## Setting the band gap of ZnCN2 (I-42d) by share of N replaced by P

The goal is the share of N replaced by P at which ZnCN2 (I-42d) has a band gap of 4.83 eV, to within 0.20 eV. Each run uses HSE06 in VASP. The choice of setting is limited to 0, 12.5, 50, 75 and 100 %.

We start at 75 % and get 1.73 eV. That is too low. One run does not show which way to go, so we try 100 %. This gives 1.58 eV. The value moved away from the target. The next run is at 50 %, on the other side. It gives 2.64 eV. The direction was right, the step too small. Next is 12.5 %, which gives 3.75 eV. The value moved toward the target but did not reach it. A run further on, at 0 %, gives 4.86 eV. This is within the tolerance. The search ends.